At which biaxial strain in its plane does the minimum direct gap of WMoSe2S2 (single layer) come to 1.749 eV, within 0.010 eV? This is determined from PBEsol calculations carried out in GPAW. Within the present scheme, calculations are possible exclusively at -0.8, 0, +0.8 and +1.6 %.

The first run, at -0.8 %, gives 1.792 eV. The search began at an extreme of the available settings. The value obtained there was too high, which leaves only settings on one side. Of these, +0.8 % is taken next and gives 1.650 eV. The straight line through the two most recent results meets the target at roughly -0.32 %. At 0 %, the nearest setting that can be used, the calculation gives 1.748 eV. With this result inside the tolerance, the search ends.

For reference, the runs described above are tabulated below in the sequence in which they were carried out.

| strain (%) | minimum direct gap (eV) |
|---|---|
| -0.8 | 1.792 |
| 0.8 | 1.650 |
| 0 | 1.748 |